The aim is to find the thickness of a film with (001) faces at which the mean nearest-neighbour distance of WSi2 (I4/mmm) reaches 2.548 Å, within 0.002 Å. This is determined by a series of CHGNet 0.3.0 calculations in the chgnet package. Within this study, a crystal can be evaluated at 3.9, 7.9, 11.8 and 15.7 Å only.

The initial setting is 7.9 Å. This gives 2.572 Å.

The result lies above the target. To establish which way to proceed, the calculation is repeated at 15.7 Å, with the result 2.590 Å.

This step went in the wrong direction, so the search turns to 3.9 Å, on the opposite side. The result is 2.547 Å.

The target of 2.548 Å is thereby met within the tolerance, and the search stops here.

For reference, all runs discussed so far are collected below, in chronological order.

<table>
<tr><th>thickness (Å)</th><th>mean nearest-neighbour distance (Å)</th></tr>
<tr><td>7.9</td><td>2.572</td></tr>
<tr><td>15.7</td><td>2.590</td></tr>
<tr><td>3.9</td><td>2.547</td></tr>
</table>